## Tuning the density of Mn3TeO6 (R-3) by biaxial strain in the (11-20) plane

Target: a density of 5.37 g/cm³ for Mn3TeO6 (R-3), within 0.01 g/cm³. Parameter: biaxial strain in the (11-20) plane. Method: r2SCAN in VASP 6.6.1. Settings other than -2.25, -1.5, -0.75 and 0 % cannot be run.

A first calculation at 0 % yields 5.33 g/cm³.

Given that the present value is too low and that stretching a crystal usually lowers its density, the appropriate next setting is -0.75 %. It gives 5.37 g/cm³. The deviation from the target is within the tolerance, which ends the search.